## Crystals that contain nitrogen selected by their minimum direct gap

The aim is to find, among 12 crystals that contain nitrogen, a crystal with a minimum direct gap of 3.071 eV, allowing 0.100 eV. Calculations with PBEsol in Quantum ESPRESSO are done for one candidate after another.

The known mean atomic mass of each candidate is shown below.

| candidate | mean atomic mass (u) |
|---|---|
| MoN2 (P6_3/mmc) | 41.32 |
| GaInN2 (Pmmn) | 53.14 |
| AlGa2N3 (R3) | 34.74 |
| Y2In5N7 (R-3m) | 60.71 |
| AlGa2P2N (Cm) | 40.40 |
| SiGe5N8 (Pm) | 35.95 |
| Al7GaN8 (P3m1) | 23.17 |
| Sc4N3F3 (C2) | 27.88 |
| YAlAsN (P3m1) | 51.20 |
| Al6GaInN8 (C2/m) | 28.66 |
| Al4InN5 (R3m) | 29.28 |
| ScGaN2 (P-6m2) | 35.67 |

The choice of candidates is guided by earlier results for crystals that contain nitrogen, in which a higher mean atomic mass usually came with a smaller minimum direct gap. The search starts with Al7GaN8, whose minimum direct gap is found to be 3.484 eV. This is too high, so a crystal with a higher mean atomic mass is chosen next: Al6GaInN8, with a mean atomic mass of 28.66 u. It gives 3.084 eV. That crystal meets the target within the tolerance, so the search concludes here, having taken two runs.